Our question: at what biaxial strain in the (001) plane does the mean nearest-neighbour distance of Co3NiSi8 (Pmmm) reach 2.303 Å, within 0.001 Å? We answer it with PBEsol calculations in VASP. Runs are possible at 0, +1, +2 and +3 %, and at no other setting.

We begin with a run at +3 %. It returns 2.307 Å.

Physics tells us that stretching a crystal usually moves its atoms apart. The value is too high, so we step to +1 %. The result is 2.298 Å.

Fit a straight line to the last two points. The target falls at roughly +2.1 %. So we run at +2 %, the nearest setting. We get 2.303 Å.

This is within the tolerance, and the search ends. In total we made three runs.